Here's the question: at which biaxial strain in the (001) plane does the volume per atom of Al6As5P (Pm) reach 21.487 Å³, to within 0.080 Å³? We answer it with PET-OMat-S calculations in UPET 0.3.1. Our options for the calculation are -4.5, -3, -1.5 and 0 %. Any answer has to be one of these.

At 0 %, the first calculation comes out at 23.074 Å³. We are too high at this point. The physics helps here: stretching a crystal usually gives it more volume. So we move to -1.5 %, and that gives 22.567 Å³.

Put a straight line through the last two results and it crosses the target around -4.7 %. The closest setting on offer is -4.5 %, which gives 21.542 Å³. So we are within the tolerance of the target and can stop here.